### Screening films with (11-20) faces that contain tellurium for a target ionisation energy

Target: an ionisation energy of 5.79 eV, within 0.05 eV. Candidates: 11 films with (11-20) faces that contain tellurium. Method: HSE06 in the unnamed plane-wave code, one candidate at a time. The following table gives the known band gap of the candidates. All values are from earlier calculations.

| candidate | crystal structure | film | band gap (eV) |
|---|---|---|---|
| ZnTe(11-20) | P6_422 | 7.1 Å | 1.33 |
| Zn4CdTeSe4(11-20) | R3m | 8.2 Å | 2.45 |
| Mg2Zn3TeSe4(11-20) | R3m | 6.2 Å | 3.05 |
| MgTe(11-20) | NiAs type | 10.5 Å | 1.83 |
| Zn2Cd3Te3S2(11-20) | R3m | 6.4 Å | 2.47 |
| Mg2CdHgTe4(11-20) | P3m1 | 11.4 Å | 2.13 |
| Pb5Te3Se2(11-20) | R-3m | 8.9 Å | 1.48 |
| Sc6TeO12(11-20) | R-3 | 9.2 Å | 4.66 |
| Zn2BeTeSe2(11-20) | P3m1 | 4.0 Å | 3.62 |
| GaBiTeO6(11-20) | P312 | 10.4 Å | 3.58 |
| ZnInAsTe(11-20) | R3m | 10.7 Å | 1.49 |

Among films with (11-20) faces that contain tellurium, a larger band gap mostly goes with a higher ionisation energy. Earlier results show this, and the search uses it. First we calculate Zn2BeTeSe2(11-20). The ionisation energy is 6.38 eV. Too high. We pick a candidate with a smaller band gap, Mg2Zn3TeSe4(11-20) (3.05 eV). The result is 6.30 eV. This is too high. So a crystal with a smaller band gap is next: Zn4CdTeSe4(11-20), with 2.45 eV. It gives 6.01 eV. The last two results give a linear estimate: a band gap of about 1.99 eV. Of the candidates left, Mg2CdHgTe4(11-20) is closest, at 2.13 eV. It gives 5.80 eV. This crystal meets the target of 5.79 eV. The search ends here.